## Selecting by shear modulus among crystals of space group P4/mmm

I sought, among 12 crystals of space group P4/mmm, a crystal with a shear modulus of 17.2 GPa within 3.0 GPa. The shear modulus was computed with PET-OMat-S in UPET 0.3.1, one candidate at a time.

The following table summarises the mean nearest-neighbour distance of each candidate, taken from calculations carried out earlier.

| candidate | mean nearest-neighbour distance (Å) |
|---|---|
| Ga2RhRu | 2.62 |
| AlFe2Co3 | 2.45 |
| Ba2MgHgO4 | 2.20 |
| CsMg4P3 | 2.73 |
| TaCo7 | 2.48 |
| InPt5Pb | 2.84 |
| Cs2InAuI6 | 3.20 |
| Pb4Te3Se | 3.19 |
| ZrPdSi2 | 2.78 |
| SrCaLi2H6 | 2.00 |
| MnCr2Fe | 2.44 |
| GaCu6Pt | 2.60 |

Earlier results for crystals of space group P4/mmm show that those with a larger mean nearest-neighbour distance mostly have a lower shear modulus. I use this to guide the choice of the next candidate. For MnCr2Fe, the first candidate, I obtain 75.7 GPa. Since the value exceeds the target, the next candidate should have a larger mean nearest-neighbour distance. I chose Pb4Te3Se (3.19 Å) and obtained 18.2 GPa. The search is over: this is the crystal that meets the target of 17.2 GPa.